Using LAMMPS 22 Jul 2025 with Tersoff, I searched for the pressure at which the mean nearest-neighbour distance of SiGe (Pmma) comes to 2.334 Å, within 0.002 Å. The runs are limited to the following settings: 0, 1.5, 3 and 6 GPa.

Starting point 0 GPa, result 2.382 Å. Pressure usually brings the atoms closer together. Given that the value is too high, 3 GPa is the sensible next setting, and it gives 2.357 Å. Drawing a straight line through the last two results puts the target near 5.8 GPa. I ran the nearest setting, 6 GPa, and got 2.335 Å. Good enough. The search ends here, after three runs in total.